The task is to find the share of Hf replaced by Zr at which HfWN2 (P-6) has a lattice parameter c of 5.9088 Å, within 0.0020 Å, using PET-MAD-S 1.6 in UPET. The choice is limited to 0, 33.3, 66.7 and 100 %, since runs are possible only there.

The search starts at 0 %, which gives 5.8705 Å. Too low at the end of the range: the first run leaves only one side to search. Running 33.3 % next gives 5.8874 Å. A straight line through the last two runs reaches the target at about 75 %. The nearest available setting, 66.7 %, gives 5.8979 Å. The step was in the right direction but too short. Going on to 100 % gives 5.9097 Å. That is close enough to 5.9088 Å. The search needed four runs in all. By interpolation, the value 5.9088 Å itself lies at about 97.5 %.